For Zn2NiCu (Pmmm), we searched for the biaxial strain in the (010) plane at which the minimum optical phonon frequency equals 131 cm⁻¹ to within 1 cm⁻¹, using PBE as implemented in the unnamed plane-wave code. The setting can take only the values -2.4, -1.2, 0, +1.2 and +2.4 %, and no other values were available for the calculations.

The first run, at 0 %, gives 127 cm⁻¹.
This is too low, and a single run does not show in which direction to move, so a second run was made at -2.4 %. It gives 116 cm⁻¹.
Fitting a straight line to the last two points gives an estimate of about +0.9 %. The next run is at the nearest available setting, +1.2 %, and gives 131 cm⁻¹.
This is within the tolerance, so the search is complete.